The aim is the strain along [0001] under uniaxial stress that brings the volume per atom of Y5Si3 (P6_3/mcm) to 24.657 Å³ within 0.010 Å³. The calculations use r2SCAN in VASP 6.6.1. Calculations are available only at -1.5, -1, -0.5 and 0 %.

The calculation at 0 %, the starting point, gives 24.749 Å³. It is known that stretching a crystal usually gives it more volume. As the result was too high, the search moved to −0.5 % and obtained 24.663 Å³. The result meets the target of 24.657 Å³ within the tolerance, ending the search after two runs.